## Picking one of the crystals of space group P3m1 that contain carbon by its Young's modulus

Here the question is which crystal among 9 crystals of space group P3m1 that contain carbon reaches a Young's modulus of 290.63 GPa, within 10.00 GPa. We calculate the Young's modulus candidate by candidate with PET-OMAD-S in UPET. From earlier calculations we know the formation energy of each candidate, and these values are collected in the table that follows.

<table>
<tr><th>candidate</th><th>formation energy (eV/atom)</th></tr>
<tr><td>Si4Ge3Sn2C3</td><td>0.399</td></tr>
<tr><td>TiTa4WC6</td><td>-0.607</td></tr>
<tr><td>Si4GeC5</td><td>-0.132</td></tr>
<tr><td>HfWCN</td><td>-0.733</td></tr>
<tr><td>ZrTa4WC6</td><td>-0.609</td></tr>
<tr><td>Ge9Sn4C3</td><td>0.459</td></tr>
<tr><td>MoSi4C5</td><td>-0.037</td></tr>
<tr><td>HfTa4WC6</td><td>-0.617</td></tr>
<tr><td>Ta3VC2N2</td><td>-0.818</td></tr>
</table>

Since earlier results for crystals of space group P3m1 that contain carbon show that those with a higher formation energy mostly have a lower Young's modulus, we let the formation energy guide our choice.

We begin the search with TiTa4WC6, obtaining a Young's modulus of 396.02 GPa.

The result lies above the target. Following the rule of thumb, we pick a crystal whose formation energy is higher, namely Si4GeC5 (-0.132 eV/atom), and obtain 392.50 GPa.

Too high. A crystal with a higher formation energy should bring us closer, so we try Ge9Sn4C3 with 0.459 eV/atom, which gives 93.21 GPa.

From the last two results, a linear estimate gives a formation energy of roughly 0.069 eV/atom. Among the candidates left, MoSi4C5 is nearest with -0.037 eV/atom. The result is 296.46 GPa.

MoSi4C5 meets the target of 290.63 GPa with 296.46 GPa, after four runs.